Finding the pressure that gives Cd2AsI (P-6m2) a desired density

To find out which pressure gives Cd2AsI (P-6m2) a density of 6.290 g/cm³, within 0.020 g/cm³, we carry out a series of MACE-MPA-0 calculations in MACE 0.3.16. Calculations are available only at the following settings: 0, 0.5, 1 and 2 GPa.

At 0 GPa, the first run gives 6.206 g/cm³. With the result too low, we can rely on a simple physical fact: pressure raises the density. The setting that this suggests next is 0.5 GPa, and it gives 6.287 g/cm³. This is close enough to 6.290 g/cm³ to end the search, which took two runs in total.